**Selection by band gap among crystals that contain hydrogen**

This section searches 14 crystals that contain hydrogen for one whose band gap is 2.396 eV, within 0.100 eV. Each candidate is calculated separately with PBE in Elk 10.4.9. The crystal structures were relaxed beforehand with PBEsol, a different method from the one used for these values. The candidates and their known mean atomic mass are listed below.

```
candidate  structure  mean atomic mass (u)
Cs2PtH6        Fm-3m                    52
NaLi3H4        Pm-3m                     6
Sr2HN           R-3m                    48
Na3LiH4        Pm-3m                    10
LiAlH4        I4_1/a                     6
VH         rock salt                    26
BaSrLi2H6     P4/mmm                    24
CsRbH2          R-3m                    55
KH         rock salt                    20
NaHF2           R-3m                    15
LiH        rock salt                     4
AgHF2           R-3m                    37
Ca3PH3         Pm-3m                    22
BaAlGeH         P3m1                    59
```

Among crystals that contain hydrogen, earlier calculations indicate that those with a higher mean atomic mass generally have a smaller band gap, and the selection was made on this basis.

1. The search begins with AgHF2, which gives 1.553 eV.
2. The result lies below the target, so VH, whose mean atomic mass is lower at 26 u, is calculated next. It yields 0.000 eV.
3. VH does not follow the rule of thumb, as its result lies further from the target. Factors other than the mean atomic mass thus contribute. The search proceeds. To raise the result, a candidate with a lower mean atomic mass is selected: LiH (4 u), giving 2.979 eV.
4. This result is too high, so a crystal with a higher mean atomic mass is taken next: Na3LiH4, with 10 u. It gives 3.586 eV.
5. Contrary to the rule of thumb, Na3LiH4 gives a value further from the target. The mean atomic mass is therefore not the sole factor, and the search goes on. To lower the result, a candidate with a higher mean atomic mass is selected: BaSrLi2H6 (24 u), giving 2.081 eV.
6. To raise the result, a candidate with a lower mean atomic mass is selected: Ca3PH3 (22 u), giving 2.361 eV.

Its value lies within the tolerance, and it is thus the crystal sought.